The aim here is to find the biaxial strain in its plane at which the electron affinity of SiGeSn2Se8 (single layer) reaches 5.91 eV, to within 0.01 eV. This was done with calculations using r2SCAN+rVV10 in VASP 6.6.1. Before these calculations, the structures were relaxed using a different method, PBE. For this part of the report, the only settings that could be modelled were 0, +1.2, +2.4 and +4.8 %.

The first run, at +1.2 %, gives 5.83 eV.

The value is below the target, but with only one result the direction is unclear, so I tried +2.4 % next, which gives 5.91 eV. Since this is within the tolerance, the search stopped at this point, having taken two runs.